Screening crystals of two elements for a target longitudinal speed of sound

Using GPAW with r2SCAN, candidates from 16 crystals of two elements are calculated one by one until one has a longitudinal speed of sound of 5.6 km/s within 0.2 km/s.

Already known for every candidate is its mean atomic mass, given here.

```
candidate     structure  mean atomic mass (u)
Si3Ge5            P-43m                    56
BaS           rock salt                    85
LiBr        zinc blende                    43
Si3Sn              Cmcm                    51
Rh2As      antifluorite                    94
TiZn3        Cu3Au type                    61
LaPt2       cubic Laves                   176
Cu2Ge      antifluorite                    67
TiIn             P4/mmm                    81
TaFe          CsCl type                   118
NbP2             I4/mmm                    52
LaB6              Pm-3m                    29
PtS            P4_2/mmc                   114
ZrRu          CsCl type                    96
LaS           rock salt                    85
CdTe           wurtzite                   120
```

Guiding the choice is a trend from earlier results for crystals of two elements: those with a higher mean atomic mass mostly have a lower longitudinal speed of sound.

Starting with TaFe gives 4.8 km/s. Too low. Turning to a lower mean atomic mass, the next candidate is ZrRu (96 u), which gives 5.8 km/s. The search ends here, after two runs: this crystal meets the target, 5.6 km/s.